At which biaxial strain in the (001) plane does the in-plane stress of W2MoSi6 (C222) reach -4.4 GPa, within 0.4 GPa? Calculations with PBE in VASP answer this. Runs could be performed at -1, -0.5, +0.5 and +1 % and at no other settings.

Starting at +1 %, the value obtained is 3.8 GPa. The value so far was too high. Since more stretching needs more tensile stress, the next run moved to -0.5 %, which gave -2.1 GPa. By a linear estimate from the last two runs, the target lies at about -1.08 %. At -1 %, the nearest setting available, the value is -4.3 GPa. So -1 % is the answer, with a value of -4.3 GPa, found after three runs.